# Screening films with (010) faces for a target density of states near the Fermi level

Here we search for a density of states near the Fermi level of 0.78 states/eV per atom, within 0.02 states/eV per atom, among 12 films with (010) faces. Candidates are calculated one at a time with PBE in Quantum ESPRESSO. From earlier calculations we already know the mean nearest-neighbour distance of every candidate. Here they are:

```
candidate        crystal structure                   film  mean nearest-neighbour distance (Å)
ZrTa2C3(010)                  Pmmn                  9.1 Å                                 2.18
W2Si2GeC(010)                    –  8 Å, C at the surface                                 2.30
Zr2HfTiN2(010)                Amm2                 11.5 Å                                 2.17
ZrHfSi4(010)                  Amm2                  5.5 Å                                 2.54
TaW(010)                      Cmmm                 13.9 Å                                 2.76
YCoC2(010)                    Amm2                 11.3 Å                                 1.81
ScMnAu4(010)                  C2/m                  5.4 Å                                 2.77
Zr3Ru2WSi3(010)               Amm2                  5.9 Å                                 2.57
CoNiSiGe(010)               Pmc2_1                 11.8 Å                                 2.29
CoPdAs(010)                   Pnma                  5.5 Å                                 2.39
Ti6CN5(010)                   C2/m                  4.5 Å                                 2.07
TaVP2(010)                    Imm2                  4.9 Å                                 2.39
```

Earlier results for films with (010) faces show that those with a larger mean nearest-neighbour distance mostly have a higher density of states near the Fermi level. We use this to guide the choice. First we calculate W2Si2GeC(010) and obtain 0.54 states/eV per atom. We need a higher result, which points to a larger mean nearest-neighbour distance. ZrHfSi4(010), with 2.54 Å, gives 0.77 states/eV per atom. This lies within the tolerance of the target, so we have found our crystal.